For SnS2 (Fd-3m), the aim is a shear modulus of 55.3 GPa within 2.0 GPa, reached by varying the share of S replaced by O. The runs use r2SCAN in VASP. Runs can be carried out at 0, 12.5, 50, 75 and 100 %, and at no other setting.

The opening run is made at 0 % and gives 29.8 GPa. The value from the first run, made at the end of the available range, is too low. The search accordingly moves to the settings that remain on one side, beginning with 12.5 %, which gives 32.7 GPa. Because the previous step fell short, the setting is advanced to 75 %. The result is 50.4 GPa. The last two runs, joined by a straight line, point to roughly 92 %. At 100 %, the closest setting that can be used, the result is 59.2 GPa. No setting in the available range achieves the target of 55.3 GPa within the tolerance. The results for 75 % and 100 %, which are neighbours, lie on either side of it. The nearer of the two is 100 %, at 59.2 GPa, and a straight line through both results crosses the target at approximately 89 %.

The table below collects the runs described above in chronological order.

<table>
<tr><th>share replaced (%)</th><th>shear modulus (GPa)</th></tr>
<tr><td>0</td><td>29.8</td></tr>
<tr><td>12.5</td><td>32.7</td></tr>
<tr><td>75</td><td>50.4</td></tr>
<tr><td>100</td><td>59.2</td></tr>
</table>